Which of 10 crystals that contain hafnium has a volume per atom of 15.488 Å³, within 0.300 Å³? The volume per atom is calculated for one candidate at a time with PBEsol in VASP.

The mean atomic mass of each candidate is listed below. These values are already known.

```
candidate      structure  mean atomic mass (u)
Hf2SiPbO8           Imm2                 60.02
HfTi2WO8            C2/m                 48.84
HfAlCu      half-Heusler                 89.67
HfTiSiGeO8         I-4m2                 37.92
Hf6CN3                Pm                112.50
Hf3SiN4            Pm-3m                 77.45
ZrHfV2Re2           Imm2                124.00
Hf3GeO8               P3                 61.34
Zr2HfN4            I-42d                 59.57
Zr2Hf2CN3           R-3m                 74.18
```

In crystals that contain hafnium, mean atomic mass and volume per atom mostly rise together, according to earlier results. So a higher mean atomic mass points to a larger volume per atom. This guides the choice.

First comes HfTiSiGeO8, with a volume per atom of 10.645 Å³.

The result lies below the target. Next is Hf3GeO8, with a higher mean atomic mass of 61.34 u. It gives 26.605 Å³.

The linear estimate from the last two results is a mean atomic mass of about 45.03 u. Among the remaining candidates, HfTi2WO8 is nearest, with 48.84 u. The result is 11.094 Å³.

A straight line through the last two results reaches the target at a mean atomic mass near 52.38 u. The closest candidate still left is Zr2HfN4 (59.57 u), which gives 15.381 Å³.

This crystal matches the target. The search ends after four runs.